We search 12 crystals that contain zinc for one with a band gap of 2.0 eV to within 0.1 eV, running LDA calculations in SIESTA 5.4.2 one candidate at a time. The crystal structures were relaxed beforehand with PBEsol.

Here are the candidates together with their known mean atomic mass.

```
candidate   structure  mean atomic mass (u)
Zn2Al3GaO8         Cm                    29
Zn6TeSe4S        P3m1                    72
ZrZnAg2Se4      I-42m                    86
ZnS            P6_3mc                    49
Zn4TeSe2S        P3m1                    72
MgZnGa4O8       F-43m                    35
Zn5NiO6          P3m1                    40
Mg4Zn3O7           Cm                    29
Zn3BeSeS3         R3m                    48
MgZnO2           Pmmn                    30
Zr4ZnPt          C2/m                   104
ZnAu2SnSe4        I-4                   112
```

For crystals that contain zinc, earlier results suggest a simple guide: a higher mean atomic mass usually comes with a smaller band gap. The search begins with ZrZnAg2Se4, which gives 0.9 eV. That is too low, so the next candidate should have a lower mean atomic mass: Zn3BeSeS3, with 48 u. It gives 2.0 eV. That matches the target of 2.0 eV, so this is the crystal we were looking for, found after two runs.